Here we have 10 crystals of two elements. We want one whose Young's modulus is 354 GPa, give or take 10 GPa. The runs use r2SCAN+SOC in the unnamed plane-wave code, one candidate at a time. Below is the mean nearest-neighbour distance of each candidate, as found in earlier calculations.

```
candidate           mean nearest-neighbour distance (Å)
TaIr3 (Cu3Au type)                                 2.76
Li7Sn2 (Cmmm)                                      2.73
ReO3 (ReO3 type)                                   1.87
LuIn3 (Cu3Au type)                                 3.22
AlRu (CsCl type)                                   2.58
WO3 (ReO3 type)                                    1.90
InAs (rock salt)                                   2.84
SnSe (rock salt)                                   3.01
Al2Mo (P6/mmm)                                     2.59
CuAg (Pmmn)                                        2.66
```

For crystals of two elements, earlier results link mean nearest-neighbour distance and Young's modulus. Where the mean nearest-neighbour distance is larger, the Young's modulus is mostly lower. This helps us pick candidates.

We begin with LuIn3 and obtain 72 GPa. The value is below the target. Next comes AlRu, whose mean nearest-neighbour distance is smaller at 2.58 Å. The result is 300 GPa. Too low. We need a smaller mean nearest-neighbour distance, so we take WO3 (1.90 Å). It gives 351 GPa. The result is close enough to 354 GPa, and the search stops here.